**A screen of crystals of space group Cmmm for a target volume per atom**

The target is a volume per atom of 20.2 Å³, within 0.5 Å³. The candidates are 11 crystals of space group Cmmm. One candidate at a time is calculated with PBE in the unnamed plane-wave code.

For each candidate, the mean atomic mass is known in advance:

```json
[
  {"candidate": "Ga2As5", "mean atomic mass (u)": 73.4},
  {"candidate": "Be2Se", "mean atomic mass (u)": 32.3},
  {"candidate": "ZnCdSe4S2", "mean atomic mass (u)": 69.7},
  {"candidate": "ScAl3", "mean atomic mass (u)": 31.5},
  {"candidate": "Zr2Ge", "mean atomic mass (u)": 85.0},
  {"candidate": "TaRuGe3", "mean atomic mass (u)": 100.0},
  {"candidate": "AlRu", "mean atomic mass (u)": 64.0},
  {"candidate": "CdCoCl4", "mean atomic mass (u)": 52.2},
  {"candidate": "Al5As", "mean atomic mass (u)": 35.0},
  {"candidate": "ZnTe3O", "mean atomic mass (u)": 92.8},
  {"candidate": "MoSiB4", "mean atomic mass (u)": 27.9}
]
```

This search draws on earlier results for crystals of space group Cmmm. In those, the volume per atom was mostly larger when the mean atomic mass was higher. The next candidate is chosen accordingly.

The first candidate is Be2Se. Its volume per atom comes out as 13.5 Å³. The value is too low. The search moves to a higher mean atomic mass. For ZnCdSe4S2, with 69.7 u, the result is 24.9 Å³. If the last two results are joined by a straight line, the target corresponds to a mean atomic mass of roughly 54.3 u. Among those not yet calculated, CdCoCl4 (52.2 u) is nearest, and the result is 23.3 Å³. The target is lower. Hence Al5As is tried, whose mean atomic mass is lower at 35.0 u. Its value is 17.9 Å³. No match was found. For the wanted crystal, the mean atomic mass should lie between 35.0 u and 52.2 u. This follows from the results so far and from the rule that guided the search. No candidate left untried falls between these values. The result nearest to this range was that of Al5As, at 17.9 Å³.